Searching crystals that contain sodium for a given transverse speed of sound

We seek, among 11 crystals that contain sodium, one with a transverse speed of sound of 1.72 km/s (tolerance 0.08 km/s). Candidates are calculated one by one with PET-OMat-S in UPET. Each candidate's mean atomic mass is already available and is listed here.

\begin{tabular}{lrr}
\hline
candidate & structure & mean atomic mass (u) \\
\hline
Na4SrSe2I2 & P4/mmm & 65.7 \\
NaScZn4P4 & P2/m & 45.3 \\
Na3LiBr3Cl & R3m & 43.9 \\
NaAl2AgTe4 & I-4 & 86.9 \\
K4Na2Al2As3P & Cm & 42.7 \\
Na4Li8HgPb3 & Pm-3m & 60.6 \\
NaNiO2 & C2/m & 28.4 \\
NaAuSe & P4/nmm & 99.6 \\
NaLi5S3 & Imm2 & 17.1 \\
Na5Cd2As3 & I4/mmm & 56.5 \\
NaLi2As & Heusler & 27.9 \\
\hline
\end{tabular}

In earlier results for crystals that contain sodium, the mean atomic mass and transverse speed of sound mostly move in opposite directions, a higher mean atomic mass going with a lower transverse speed of sound. This shapes the choice.

We begin with K4Na2Al2As3P, which gives 2.39 km/s. Since the value exceeds the target, we choose a higher mean atomic mass: Na4Li8HgPb3 (60.6 u), which gives 1.72 km/s. This is the crystal we were looking for, so the search ends here.